# Which of the crystals with the wurtzite structure has the wanted minimum optical phonon frequency

The task is to pick from 12 crystals with the wurtzite structure the one whose minimum optical phonon frequency is 139.72 cm⁻¹, to within 8.00 cm⁻¹. Each candidate in turn is calculated with r2SCAN+D3(BJ)-ATM, using the unnamed code. Each candidate's mean nearest-neighbour distance, taken from earlier calculations:

\begin{tabular}{lr}
\hline
candidate & mean nearest-neighbour distance (Å) \\
\hline
AlAs & 2.45 \\
MgS & 2.44 \\
GaAs & 2.44 \\
GaN & 1.94 \\
GaP & 2.35 \\
CdS & 2.53 \\
AlN & 1.88 \\
ZnS & 2.32 \\
ZnO & 1.97 \\
InAs & 2.63 \\
AlP & 2.36 \\
BN & 1.56 \\
\hline
\end{tabular}

Earlier results on crystals with the wurtzite structure show mean nearest-neighbour distance and minimum optical phonon frequency moving in opposite directions in most cases. So a larger mean nearest-neighbour distance points to a lower minimum optical phonon frequency.

1. We start with CdS, which gives 41.05 cm⁻¹.
2. The result falls short of the target, so a smaller mean nearest-neighbour distance is needed. ZnS has 2.32 Å and gives 71.04 cm⁻¹.
3. A linear estimate from the last two points gives a mean nearest-neighbour distance of about 1.84 Å. Of those left, AlN comes nearest, with 1.88 Å. It gives 249.44 cm⁻¹.
4. The value is too high. Next comes ZnO, whose mean nearest-neighbour distance is larger, at 1.97 Å. It gives 91.36 cm⁻¹.
5. With a straight line through the last two results, we expect the target near a mean nearest-neighbour distance of 1.94 Å. We take GaN (1.94 Å) and get 142.34 cm⁻¹.

The target was 139.72 cm⁻¹, and this crystal meets it. We stop after five runs.